## Selection of crystals of space group Cmmm by volume per atom

For 11 crystals of space group Cmmm, the volume per atom is calculated successively with PBEsol in VASP until one is found with a value of 25.6 Å³, within 0.6 Å³.

The candidates and their known values of the mean atomic mass are presented in the following table.

```json
[
  {"candidate": "Sr2Br2O", "mean atomic mass (u)": 70.2},
  {"candidate": "AlSbSe2O2", "mean atomic mass (u)": 56.4},
  {"candidate": "AlCu", "mean atomic mass (u)": 45.3},
  {"candidate": "NbV2IrO8", "mean atomic mass (u)": 42.9},
  {"candidate": "ZrHf2Pb3O9", "mean atomic mass (u)": 80.9},
  {"candidate": "TaAsO4", "mean atomic mass (u)": 53.3},
  {"candidate": "Si2SnPbO8", "mean atomic mass (u)": 42.5},
  {"candidate": "Ta2Se5", "mean atomic mass (u)": 108.1},
  {"candidate": "LaZn2Pt3", "mean atomic mass (u)": 142.5},
  {"candidate": "Hg2SnPbS4", "mean atomic mass (u)": 106.9},
  {"candidate": "Sn3Se2S", "mean atomic mass (u)": 91.0}
]
```

In crystals of space group Cmmm, a higher mean atomic mass has usually been associated with a larger volume per atom. This observation, limited to crystals of space group Cmmm, guides the order in which candidates are examined.

The first candidate is AlSbSe2O2, and its volume per atom comes out at 16.9 Å³. As the result is too low, Ta2Se5 is chosen next, its mean atomic mass of 108.1 u being higher. It produces 27.6 Å³. Joining the last two results by a straight line indicates a mean atomic mass of roughly 98.4 u for the target. The nearest remaining candidate is Sn3Se2S (91.0 u), which gives 25.6 Å³. With this value the search is complete, as this crystal meets the requirement.